I wanted one of 10 crystals of space group Immm with a transverse speed of sound of 5.7 km/s, within 0.2 km/s. The candidates were calculated one by one with PET-MAD-S 1.6 in UPET. Here are the candidates with their known mean atomic mass:

| candidate | mean atomic mass (u) |
|---|---|
| Ti2NbN3 | 38 |
| Ba3Al2Pb2 | 126 |
| Ta2NbC3 | 82 |
| Hf2VCN2 | 75 |
| Pb5Se4S | 138 |
| NbVB4 | 31 |
| Y3SeS2 | 68 |
| YSc4N5 | 34 |
| TiRu3 | 88 |
| HfTi2CN2 | 52 |

Among crystals of space group Immm, the earlier data show mean atomic mass and transverse speed of sound mostly moving in opposite directions: a higher mean atomic mass usually means a lower transverse speed of sound. The choice of candidates follows that. Starting with TiRu3, the calculated transverse speed of sound is 3.1 km/s. That's below the target. Next is NbVB4, whose mean atomic mass is lower at 31 u, and it gives 5.8 km/s. This one meets the target of 5.7 km/s, so the search ends here after two runs.